Goal: a volume per atom of 13.18 Å³ ± 0.30 Å³ among 16 crystals that contain oxygen. Candidates are calculated one by one (PBE+D3(BJ), the unnamed code). The mean atomic mass, already known, is listed for each candidate:

```
candidate,structure,mean atomic mass (u)
IrO2,rutile,74.7
H4C6NClO2,P1,11.3
CrO2,P-6m2,28.0
CO2,I-42d,14.7
LiPb4O8,P-4,74.1
SrO,NiAs type,51.8
PbHNO4,P1,40.9
CoO,rock salt,37.5
H14C4N10Cl2O,P1,9.3
CrO2,CdI2 type,28.0
LaRuAsO,P4/nmm,82.7
NaSrHfNbO6,F-43m,47.8
H2C2O,P2_1,8.4
Ti2O,CdI2 type,37.2
H2C2O,P-1,8.4
SnO,CsCl type,67.4
```

The choice is guided by earlier results for crystals that contain oxygen: a higher mean atomic mass mostly means a larger volume per atom.

For H14C4N10Cl2O, tried first, the volume per atom comes out at 10.40 Å³. Below the target, so a higher mean atomic mass is needed: Ti2O, at 37.2 u, gives 11.88 Å³. A linear estimate places the target near a mean atomic mass of 61.7 u. Of the remaining candidates, SnO (67.4 u) is closest and yields 14.94 Å³. By a straight line through the last two results, the target lies at a mean atomic mass of about 50.0 u, so SrO (51.8 u) is next: 16.81 Å³. SrO moves away from the target, so mean atomic mass is not the only factor. Continuing. To come down, the search turns to a lower mean atomic mass: CoO (mean atomic mass 37.5 u) yields 9.63 Å³. Linear estimate from the last two results: mean atomic mass about 44.6 u. Closest remaining: NaSrHfNbO6 at 47.8 u, result 13.26 Å³. The result meets 13.18 Å³ within the tolerance, and this crystal is the one looked for.